For ZnSiN2 (P3m1), I searched for the thickness of a film with (11-20) faces that sets its surface energy to 1.48 J/m², within 0.02 J/m², using PBEsol in Quantum ESPRESSO 7.5. The settings available to me were limited to 4.6, 6.1, 7.6 and 9.1 Å.

I began with 6.1 Å, which gives 1.22 J/m². The value is below the target. With only one point I cannot yet tell the direction, so my second run is at 4.6 Å, giving 1.49 J/m². That result lies within the tolerance, so two runs were all it took.